## Setting the mean nearest-neighbour distance of Mn2Fe2CoNi3 (P4mm) through the pressure

The aim is to find the pressure at which Mn2Fe2CoNi3 (P4mm) has a mean nearest-neighbour distance of 2.4005 Å, to within 0.0030 Å. Calculations use SevenNet-0 in SevenNet. Calculations can be done at 0, 5, 10 and 20 GPa only.

The first run, at 0 GPa, gives 2.4584 Å. The value so far is too high. Since pressure usually brings the atoms closer together, the next setting is 5 GPa. It gives 2.4330 Å. Drawing a straight line through the last two results gives about 11.4 GPa. At 10 GPa, the nearest setting, the result is 2.4191 Å. From a straight line through the last two points, the target lies at about 16.7 GPa. The run at 20 GPa gives 2.4012 Å. This value is within the tolerance of the target. The search took four runs in total.